For Ga3InSe3S (P3m1), the aim is a strain normal to the plane of 0.64 %, within 0.10 %. The biaxial strain in the (0001) plane is varied, and each setting is calculated with PBE+D3(BJ) in the unnamed code. Runs can be carried out at -2.4, -1.2, +1.2 and +2.4 %, and at no other setting.

Starting at +1.2 %, the calculation returns -0.66 %. The value so far is too low. It is known that a crystal that is stretched in a plane usually gets thinner across it. The next run therefore uses -1.2 %, which gives 0.64 %. This result is within the tolerance. No further run is needed.